### Finding a crystal with a chosen cohesive energy among crystals that contain oxygen

Which of 12 crystals that contain oxygen has a cohesive energy of 4.98 eV/atom, within 0.10 eV/atom? To find out, I calculated the cohesive energy with LDA in the unnamed code for one candidate after another. The table below gives the known mean atomic mass of every candidate.

| candidate | structure | mean atomic mass (u) |
|---|---|---|
| ScOF | P2_1/c | 26.65 |
| HfSiO4 | I4_1/amd | 45.10 |
| MgO2H2 | P-3m1 | 11.66 |
| ScAlMgO4 | R3m | 22.89 |
| NiO2 | R-3m | 30.23 |
| TiOF2 | P4_2/mmc | 25.47 |
| Ta2O5 | C2/m | 63.13 |
| Ba2TiO4 | P4/mmm | 55.22 |
| Ta2O5 | Pbam | 63.13 |
| BaScO2F | P4/mmm | 46.66 |
| TeO2 | P2_12_12_1 | 53.20 |
| Ta2O5 | Cmmm | 63.13 |

Among crystals that contain oxygen, the earlier calculations mostly pair a higher mean atomic mass with a higher cohesive energy. I applied this rule only to crystals that contain oxygen when choosing the next candidate. The first candidate was NiO2. Its cohesive energy came out as 5.54 eV/atom. Too high. I picked ScAlMgO4 next, with a lower mean atomic mass of 22.89 u, and obtained 7.15 eV/atom. Here ScAlMgO4 went the wrong way, contrary to the rule of thumb. Clearly more than the mean atomic mass matters, and I went on from there. Since the result was too high, the next candidate needed a lower mean atomic mass. I chose MgO2H2, with 11.66 u, and got 4.88 eV/atom. This crystal is the one I was looking for, so the search ends here.